Objective: find the share of S replaced by Se at which the volume per atom of ZnCd4S5 (Cm) reaches 26.8 Å³ within 0.2 Å³. Each run is a PET-OMAD-S calculation in UPET. Runs are available only at the following settings: 0, 20, 60, 80 and 100 %.

At 60 %, the calculated value is 25.4 Å³. Result too low. To establish the direction, the next run is at 0 %: 23.5 Å³. The opposite direction is required. At 100 %, the value is 26.9 Å³. The search is terminated: the tolerance is satisfied after three runs.

The following table lists the runs above in the order in which they were made.

```
share replaced (%)  volume per atom (Å³)
60                                  25.4
0                                   23.5
100                                 26.9
```